### Finding the share of Se replaced by S that gives Sb2Se3 (Pnma) a target formation energy

This workflow looks for the share of Se replaced by S that brings the formation energy of Sb2Se3 (Pnma) to -0.40 eV/atom, with a tolerance of 0.01 eV/atom. The calculations use PBE+D3(BJ) in GPAW. Only the settings 0, 16.7, 50, 75 and 100 % can be computed.

Starting at 0 %, the calculation returns -0.27 eV/atom. With the first run at the edge of the available settings already too high, the search can only continue in one direction. It proceeds to 50 %, where the result is -0.32 eV/atom. The change was in the right direction but too small. Moving further, to 75 %, gives -0.36 eV/atom. The last step went the right way but not far enough, so the next run is at 100 %, further on. It gives -0.40 eV/atom. With this result inside the tolerance, the workflow stops, having used four runs in total.